Target for HfTiGe2 (Pmma): a volume per atom of 17.835 Å³, within 0.020 Å³. I vary the biaxial strain in the (001) plane and calculate each setting with PBE in VASP. The settings available to me are -1.5, -0.75, 0, +0.75 and +1.5 %, and no others.

At 0 % the first run gives 17.633 Å³. The last result is too low, and stretching a crystal usually gives it more volume. I therefore chose +1.5 % as the next setting. Result: 17.846 Å³. That is within the tolerance, so I stop here after two runs. For exactly 17.835 Å³, interpolation between the runs gives a setting of about +1.423 %.